This memo describes a search among 16 crystals that contain nitrogen for one with an elastic constant C11 of 84.2 GPa, within 20.0 GPa. Candidates are calculated one by one with PBEsol in the unnamed plane-wave code.

The candidates and their formation energy, as obtained in earlier calculations, are listed in the table below.

```
candidate,structure,formation energy (eV/atom)
V3CdN,Pm-3m,-0.47
Ti3MoN4,P-6m2,-1.42
Sc3AlInN5,R3m,-1.40
Al5AsP3N,R3m,-0.51
ZrHfN2,R3m,-1.53
TiV2MoN4,P3m1,-1.20
Mn2FeC6N6,P-31m,0.19
Y3ScIn4B4N12,P3m1,-0.47
ZrNbCN,I4_1md,-1.20
YHfN2,R-3m,-1.93
InAlN2,P3m1,-0.62
TaMo2N3,P-62m,-0.78
YGa2InN4,P3m1,-0.55
HfV3CN3,P4mm,-1.10
VW2N3,P-6m2,-0.69
GaHg3N,Pm-3m,0.77
```

Previous results for crystals that contain nitrogen suggest that a higher formation energy is mostly accompanied by a lower elastic constant C11. The next candidate is chosen on this basis.

For Al5AsP3N, the first candidate, the calculated elastic constant C11 is 135.2 GPa. With the result too high, a candidate with a higher formation energy is selected, namely V3CdN at −0.47 eV/atom. It yields 268.3 GPa. The calculation for V3CdN runs against the rule of thumb, moving the result away from the target. Other influences besides the formation energy must be present. The search continues. Since the result exceeds the target, the next candidate should have a higher formation energy. This is Mn2FeC6N6 (0.19 eV/atom), which gives 98.6 GPa. This is the crystal that was sought, and the search ends.